For In2Pt (antifluorite), the biaxial strain in the (001) plane is changed until the mean nearest-neighbour distance is 2.779 Å, within 0.002 Å. All runs are done with r2SCAN in VASP. Only the values -2, -1, 0, +1 and +2 % can be sampled in the calculations.

A first run at +2 % yields 2.793 Å.

The value is too high at this point. We moved to 0 %, since stretching a crystal usually moves its atoms apart. The new value is 2.776 Å.

Since the target falls between the values at 0 % and +2 %, the next run is at +1 %. It gives 2.784 Å.

No setting meets the target. The settings 0 % and +1 % are neighbours, and the target of 2.779 Å lies between their results. Neither result is within the tolerance. The closest is 0 %, with 2.776 Å. A straight line between the two results reaches the target at about +0.4 %.

The runs are collected in the table that follows, in the order they were carried out.

| strain (%) | mean nearest-neighbour distance (Å) |
|---|---|
| 2 | 2.793 |
| 0 | 2.776 |
| 1 | 2.784 |